I wanted to find the biaxial strain in the (0001) plane at which AlGa6As4N3 (R3m) had a mean nearest-neighbour distance of 2.1592 Å, to within 0.0005 Å, and ran SevenNet-l3i5+D3(BJ) calculations in SevenNet to find it. The calculations could only be run at -1, 0, +1 and +2 %.

The starting point was 0 %, and the run there gave 2.1617 Å.

With the result too high, I used the fact that stretching a crystal usually moves its atoms apart to pick the side of the next step. -1 % gave 2.1590 Å.

That matched the target of 2.1592 Å within the tolerance, so I stopped.

If one interpolates between the runs, 2.1592 Å exactly would fall at about -0.93 %.